### Searching crystals that contain calcium for a target volume per atom

We search 13 crystals that contain calcium for one with a volume per atom of 23.1 Å³, within 0.7 Å³. Each candidate is calculated in turn with PBE in VASP 6.6.1. The known mean atomic mass of each candidate is given in the following table.

| candidate | mean atomic mass (u) |
|---|---|
| Ca2Ge3 (I4_132) | 59.6 |
| Ca2CdN2 (P-3m1) | 44.1 |
| Ca3ZrN3 (P-6m2) | 36.2 |
| BaCaF4 (P4/mmm) | 42.2 |
| CaSn2O5 (Cmcm) | 44.7 |
| CaZrN (P6_3/mmc) | 48.4 |
| Ca4Pt3 (Pm-3m) | 106.5 |
| Ca3As (P6_3/mmc) | 48.8 |
| Ca7Y (P-4m2) | 46.2 |
| Ca2Ge2N (P3m1) | 47.9 |
| CaMg3F8 (Cmmm) | 22.1 |
| CaBe2 (I4/mmm) | 19.4 |
| Ca2Li2Pb (P4/mmm) | 60.2 |

For crystals that contain calcium, earlier results suggest that the mean atomic mass and the volume per atom tend to rise together. That helps in choosing which candidate to try.

Our first choice is Ca2Ge3, with a result of 32.4 Å³. Since the value is too high, we move to Ca3ZrN3, which has a lower mean atomic mass (36.2 u). The result is 22.6 Å³. This crystal is the one we were looking for.